We want to know at which biaxial strain in the (110) plane the mean nearest-neighbour distance of LuH2 (fluorite) comes to 2.1688 Å, give or take 0.0008 Å. The calculations were done with r2SCAN in VASP 6.6.1. I should say that runs are possible at -0.75, 0, +0.75 and +1.5 % and at nothing in between.

The first run, at 0 %, gave 2.1666 Å.

The value so far is too low. Since stretching a crystal usually moves its atoms apart, the next setting belongs on the side that corrects this, so I tried +0.75 %, which gives 2.1708 Å.

Neither 0 % nor +0.75 % gives a result within the tolerance, although they are neighbouring settings and 2.1688 Å lies between their results. Of the two, +0.75 % comes closest, at 2.1708 Å. Drawing a straight line between the two results puts the target at about +0.39 %.